Screening crystals that contain caesium for a target volume per atom

We are looking for a crystal with a volume per atom of 17.37 Å³, give or take 1.00 Å³, among 14 crystals that contain caesium. Each candidate is calculated in turn with PBEsol, using VASP. Each candidate's mean atomic mass is already on hand and is given in the table below.

| candidate | mean atomic mass (u) |
|---|---|
| CsPH2O4 (P2_1/m) | 28.7 |
| CsPbI2Br (P4/mmm) | 134.8 |
| Cs2PtF6 (P-3m1) | 63.9 |
| Cs2HgCl4 (P2_1) | 86.9 |
| Cs2AlTlCl6 (P4/mmm) | 71.0 |
| CsNa2CuS2 (P4mm) | 51.1 |
| CsLuCl4 (R-3m) | 74.9 |
| CsGa7 (R-3m) | 77.6 |
| CsLaSi4 (C222_1) | 64.0 |
| CsZnAs (P-6m2) | 91.1 |
| CsFe2As2 (I4/mmm) | 78.9 |
| Cs2H2SeSO8 (Pc) | 36.2 |
| CsRbIBr (P4/mmm) | 106.3 |
| Cs4Au7Sn2 (R-3m) | 165.2 |

Previous results suggest that, for crystals that contain caesium, the volume per atom is mostly larger where the mean atomic mass is higher. Candidates are picked with this in mind.

The first candidate is CsGa7, and its volume per atom comes out as 22.57 Å³.

As the result is above the target, the next candidate should have a lower mean atomic mass. Cs2PtF6, at 63.9 u, comes out at 18.40 Å³.

Above target, hence a candidate with a lower mean atomic mass: CsNa2CuS2, with 51.1 u, giving 27.63 Å³.

The result for CsNa2CuS2 moved away from the target, against the rule of thumb, so mean atomic mass is not all that counts. The search goes on. Since that is too high, CsPH2O4 is run next for its lower mean atomic mass (28.7 u). It gives 14.39 Å³.

Linear estimate from the last two results: a mean atomic mass of about 33.7 u. The closest remaining candidate is Cs2H2SeSO8, at 36.2 u, which gives 16.89 Å³.

This crystal meets the target of 17.37 Å³, so no further candidates need checking.